Using UPET at the PET-OMat-S level, we calculate the Debye temperature of 13 crystals of space group P-6m2 one at a time until a value of 264 K, within 10 K, is found.

The candidates are listed below together with their volume per atom, as obtained in earlier calculations.

| candidate | volume per atom (Å³) |
|---|---|
| Ni2SeS | 14.40 |
| La7Sc | 35.76 |
| CoCuRu2 | 12.71 |
| NiIr5 | 14.05 |
| Co3Pd | 12.15 |
| V3Mn3Sn2 | 14.53 |
| DyFePt4 | 17.85 |
| RhRu9 | 13.80 |
| Nb5C2N3 | 11.38 |
| WP2 | 16.81 |
| La2Zn2CoNi7 | 14.84 |
| MgMn6Al2GaAs3 | 14.35 |
| Mn6InSn | 14.09 |

In the case of crystals of space group P-6m2, earlier work shows that a larger volume per atom is largely associated with a lower Debye temperature, and the search is steered accordingly.

Nb5C2N3 is calculated first and gives 707 K. As this exceeds the target, a crystal with a larger volume per atom is chosen next: La7Sc, with 35.76 Å³, which gives 120 K. With the value too low, a smaller volume per atom is sought, and DyFePt4 (17.85 Å³) is selected. It returns 238 K. A linear estimate from the last two results suggests that the target corresponds to a volume per atom near 13.90 Å³. The nearest remaining candidate is RhRu9, with 13.80 Å³, which yields 510 K. The last two results, joined by a straight line, point to a volume per atom of about 17.46 Å³. Among the candidates left, WP2 is nearest, with 16.81 Å³, and gives 363 K. The search concludes without identifying a suitable crystal. The data gathered so far, together with the search criterion, place the required volume per atom in the range 16.81 Å³ to 17.85 Å³, yet no candidate still awaiting calculation lies in this range. The nearest value, 238 K, belongs to DyFePt4.